So here's the problem: for Th (fcc), what share of Th replaced by Sc gives a volume per atom of 32.1 Å³, to within 0.3 Å³? We'll work it out with r2SCAN calculations in the unnamed code. We can only run the calculation at a fixed set of settings, namely 0, 25, 50, 75 and 100 %.

We start at 75 % and get 26.6 Å³. That's too low, but one run doesn't tell us which way to go, so we try 25 % next. It gives 30.7 Å³. Using a straight line through the two latest runs, we'd expect the target at about 8 %. We run the nearest setting, 0 %, and get 32.0 Å³. That is within the tolerance, so the search ends here, after three runs.

Here are all the runs described above, in the order they were made.

<table>
<tr><th>share replaced (%)</th><th>volume per atom (Å³)</th></tr>
<tr><td>75</td><td>26.6</td></tr>
<tr><td>25</td><td>30.7</td></tr>
<tr><td>0</td><td>32.0</td></tr>
</table>